**Locating a crystal of specified elastic constant C11 among crystals of three elements**

Candidates are drawn from 13 crystals of three elements, and for each in turn the elastic constant C11 is calculated with PBEsol in VASP 6.6.1. The aim is a value of 72.25 GPa, within 10.00 GPa. The following table gives, for each candidate, the mean nearest-neighbour distance as found in earlier calculations.

```
candidate     structure  mean nearest-neighbour distance (Å)
CsNa2Bi         Heusler                                 3.52
BaHfN2           P4/nmm                                 2.21
ZnWO4             F-43m                                 1.80
KSnBi            P6_3mc                                 3.19
SrAl2Te4           I422                                 2.75
InCuO            P4_322                                 1.99
LiAgSe     half-Heusler                                 2.66
PbIF             P4/nmm                                 2.80
Zn2AsH           P4/mmm                                 2.14
Hf3CN2           P6_322                                 2.27
AgIO4            I4_1/a                                 1.93
Al2CO               R3m                                 1.92
AlGa4Sb5          I-4m2                                 2.65
```

For crystals of three elements, earlier calculations indicate that the elastic constant C11 is mostly lower where the mean nearest-neighbour distance is larger. The selection of candidates follows this trend.

The first calculation, for AlGa4Sb5, yields 98.40 GPa. The result exceeds the target. The next candidate is therefore SrAl2Te4, whose mean nearest-neighbour distance is larger at 2.75 Å, and it yields 39.39 GPa. With the result below the target, LiAgSe follows, having a mean nearest-neighbour distance of 2.66 Å, which is smaller. Its result is 73.78 GPa. With 73.78 GPa, LiAgSe satisfies the target of 72.25 GPa, after three runs.